Finding the pressure that gives SrZn2P2 (P-3m1) a wanted mean nearest-neighbour distance

Using PET-MAD-S 1.6 in UPET, the mean nearest-neighbour distance of SrZn2P2 (P-3m1) is calculated at several values of the pressure until it comes to 2.5290 Å, within 0.0060 Å. The calculations are limited to 0, 3, 6 and 12 GPa, and no other settings are possible.

The first run, at 0 GPa, gives 2.5752 Å. Current value: too high. Because pressure usually brings the atoms closer together, the search moves toward 3 GPa. Result: 2.5402 Å. The change went the right way, so we go on to 12 GPa. The result is 2.4642 Å. Since the results at 3 GPa and 12 GPa bracket the target, we try 6 GPa, which lies in between, and get 2.5110 Å. Since 3 GPa and 6 GPa are adjacent settings and the target 2.5290 Å lies between their results, the search cannot go further. Neither result is within the tolerance. The closer is 3 GPa, giving 2.5402 Å. A linear estimate between the two places the target at roughly 4.2 GPa.

All runs from this search are collected below in the order they were carried out.

```
pressure (GPa)  mean nearest-neighbour distance (Å)
0                                            2.5752
3                                            2.5402
12                                           2.4642
6                                            2.5110
```